At which biaxial strain in the (110) plane does the volume per atom of V3Cr5 (P4/mmm) come to 11.777 Å³, within 0.020 Å³? This is found out here by a series of calculations with PBEsol, carried out in GPAW. The choice of settings is limited, since a run can be set up only at -1, 0, +1 and +2 %.

A value of 11.652 Å³ is found in the first run, which is made at −1 %. So far the result is too low. It is known that stretching a crystal usually gives it more volume. Accordingly, +1 % is tried next, and 11.898 Å³ is obtained.

By a linear estimate through the last two points, about 0.0 % would be needed. The run is therefore made at 0 %, the nearest available setting, and gives 11.776 Å³. This is within the tolerance, so the search is complete.